# Finding the biaxial strain in the (001) plane that gives Rb2TiCu2S4 (P4_2/mcm) a wanted effective electron mass

This section searches for the biaxial strain in the (001) plane that brings the effective electron mass of Rb2TiCu2S4 (P4_2/mcm) to 0.97 mₑ, within 0.01 mₑ. All runs use r2SCAN in VASP. Only the settings -0.5, 0, +0.5 and +1 % are open to us for calculations.

At 0 %, our first run yields 0.93 mₑ. Because the result is too low and one run gives no direction, we add a run at +1 %, which yields 1.04 mₑ. From a linear estimate based on the last two runs, we expect the target near +0.36 %. We run at +0.5 %, the closest available setting, and obtain 0.98 mₑ. The search stops here, with three runs in total, because this value matches 0.97 mₑ closely enough.

The following table summarises each run of this search in the order it takes place.

```
strain (%),electron mass (mₑ)
0,0.93
1,1.04
0.5,0.98
```